**Strain along [001] under uniaxial stress required for a given Fermi velocity of In (I4/mmm)**

At what strain along [001] under uniaxial stress does In (I4/mmm) have a Fermi velocity of 16.58 ×10⁵ m/s, within 0.02 ×10⁵ m/s? Calculations with r2SCAN in VASP 6.6.1 answer this. Calculations are available only at the following settings: 0, +1, +2 and +3 %.

The search begins at 0 %, with a result of 16.68 ×10⁵ m/s. Too high a value at the very first setting, which lies at one end of the range, leaves settings on one side only. Of these, +1 % is tried next and gives 16.58 ×10⁵ m/s. The search is complete after two runs, since the result lies within the tolerance.